At which uniaxial strain along z does Ir (fcc) have a shortest interatomic distance of 2.718 Å? A deviation of up to 0.002 Å is accepted. The search uses r2SCAN calculations run in the unnamed plane-wave code. Only the settings -3, -2, -1, -0.5 and 0 % are available for runs.

The first setting is -0.5 %. It yields 2.712 Å. The current value is too low. It is known that stretching a crystal usually moves its atoms apart. The next setting is chosen on that basis. The run uses 0 %. It gives 2.719 Å. This value is within the tolerance around the target of 2.718 Å. The search is complete after two runs. By interpolation, the setting for exactly 2.718 Å is about -0.071 %.